## Selecting crystals of two elements by their minimum direct gap

We sought the crystal among 8 crystals of two elements whose minimum direct gap is 0.7 eV, within 0.1 eV. The minimum direct gap was calculated for one candidate at a time with AM05 in Elk 10.4.9. The calculations used structures that had previously been relaxed with LDA.

The table below gives the known mean atomic mass for each candidate.

```
candidate     structure  mean atomic mass (u)
CdSe           wurtzite                  95.7
WO3           ReO3 type                  58.0
Li2Se      antifluorite                  31.0
CdTe           wurtzite                 120.0
AlSb           wurtzite                  74.4
CdS            wurtzite                  72.2
Na2Se      antifluorite                  41.7
SiGe        zinc blende                  50.4
```

For crystals of two elements, earlier results indicate that the minimum direct gap is mostly smaller where the mean atomic mass is higher. The choice of candidates follows this trend.

The first calculation, for AlSb, gave 1.0 eV. The last result exceeded the target. We therefore moved to a higher mean atomic mass and calculated CdSe (95.7 u), obtaining 0.7 eV. It is therefore the crystal that was looked for. The search required two runs.